Finding the biaxial strain in the (0001) plane that gives MoSe2 (P6_3/mmc) a chosen volume per atom

Runs in VASP with PBE+D3(BJ) are used to find the biaxial strain in the (0001) plane at which the volume per atom of MoSe2 (P6_3/mmc) comes to 20.18 Å³, to within 0.09 Å³. Runs are possible only at -3, -1.5, 0, +1.5 and +3 %.

Starting at 0 %, the value comes out at 19.74 Å³. +3 % is tried next because the value so far is too low and stretching a crystal usually gives it more volume. The result is 20.69 Å³.

On a linear estimate the target lies at about +1.4 %. The nearest setting that can be used is +1.5 %. It gives 20.21 Å³. This is close enough, and the search ends.